For 10 films that contain copper, the task is to find one whose work function equals 4.652 eV within 0.030 eV, by calculating the work function of single candidates in VASP with PBEsol.

The following values of mean nearest-neighbour distance were taken from earlier calculations on the candidates.

```
candidate       crystal structure                     film  mean nearest-neighbour distance (Å)
CuAg(11-20)                  R-3m                    5.5 Å                                 2.55
Al4Cu(001)                   Immm                   21.1 Å                                 2.70
LaCu2Si2(100)              I4/mmm                    6.2 Å                                 2.51
Al5Cu2(110)                     –  10 Å, Cu at the surface                                 2.49
MnAl2Cu(110)               P4/mmm                    7.9 Å                                 2.53
Al2CuPt(001)                 P2_1                    4.8 Å                                 2.46
Al2CoCu(100)               Pmn2_1                    8.3 Å                                 2.41
Ni2Cu3(001)                  Immm                    6.2 Å                                 2.44
Al2CuIr(10-10)             P6_3mc                   10.8 Å                                 2.47
LaAl3Cu(100)                 I4mm                   10.6 Å                                 2.59
```

Among films that contain copper, a larger mean nearest-neighbour distance has mostly been found together with a smaller work function in earlier results, and the search is guided accordingly.

CuAg(11-20) was calculated first and yielded 4.403 eV. As the last result is too low, Al5Cu2(110), with a smaller mean nearest-neighbour distance (2.49 Å), was calculated next and gave 4.336 eV. This step, with Al5Cu2(110), went the wrong way despite the rule of thumb, and the mean nearest-neighbour distance alone clearly does not settle the matter. The search is continued. Being below the target, the result points to a smaller mean nearest-neighbour distance. For Al2CoCu(100) (mean nearest-neighbour distance 2.41 Å), the calculation gave 4.663 eV. The target of 4.652 eV is thereby met within the tolerance, and this crystal is identified as the one sought.